The question is at which strain along [001] under uniaxial stress the volume per atom of La3GdPt4Bi4 (P-43m) reaches 27.634 Å³, within 0.010 Å³. I answered it with PBE calculations in the unnamed code. For this one, runs can be done at -0.75, 0, +0.75 and +1.5 % and nowhere in between.

At 0 % the result is 27.724 Å³.

At this point the result is too high. The physics helps here: stretching a crystal usually gives it more volume. So -0.75 % is the sensible next step, and it returns 27.634 Å³.

The result is within the tolerance around the target, which ends the search after two runs.